Screening crystals of space group R3m by product of resistivity and mean free path

Which of 11 crystals of space group R3m has a product of resistivity and mean free path of 8.0 ×10⁻¹⁶ Ω m², within 0.4 ×10⁻¹⁶ Ω m²? We answer this by calculating the product of resistivity and mean free path with r2SCAN in the unnamed code, one candidate after the other.

The following table gives the volume per atom for each candidate, as obtained in earlier calculations.

| candidate | volume per atom (Å³) |
|---|---|
| Ta2AlC | 14.27 |
| TiWMoC2 | 11.64 |
| RuWN | 11.62 |
| Nb2AlC | 14.55 |
| WMoC | 12.36 |
| HfWMoC2 | 12.64 |
| AlInSbN | 21.59 |
| V2AlC | 11.84 |
| Ti2AlC | 13.86 |
| TaVWC2 | 11.44 |
| Ti2SiN | 12.24 |

In earlier results for crystals of space group R3m, the product of resistivity and mean free path has mostly been larger where the volume per atom is larger, so the volume per atom serves as a guide for picking candidates.

Our first calculation, for V2AlC, gives a product of resistivity and mean free path of 11.0 ×10⁻¹⁶ Ω m². The result is above the target. We move to a crystal with a smaller volume per atom, TaVWC2 at 11.44 Å³, and obtain 7.9 ×10⁻¹⁶ Ω m². Since this matches 8.0 ×10⁻¹⁶ Ω m² within the tolerance, the search ends with this crystal.